Determination of the pressure at which SrLi2SiO4 (P3_121) attains a target mean nearest-neighbour distance

It was to be determined at which pressure the mean nearest-neighbour distance of SrLi2SiO4 (P3_121) comes to 1.8114 Å within 0.0030 Å. Calculations were performed with VASP 6.6.1 at the PBEsol level. For this search, computations are limited to the settings 0, 5, 10 and 15 GPa.

Initially, 15 GPa was used, and 1.7796 Å was obtained. So far the result is too low. It is known that pressure usually brings the atoms closer together. Accordingly, 10 GPa is chosen as the next setting, and 1.7947 Å is obtained. According to a straight line through the last two runs, the target lies at about 4.5 GPa. The closest setting available, 5 GPa, gave 1.8123 Å. This lies within the tolerance, and the search is ended.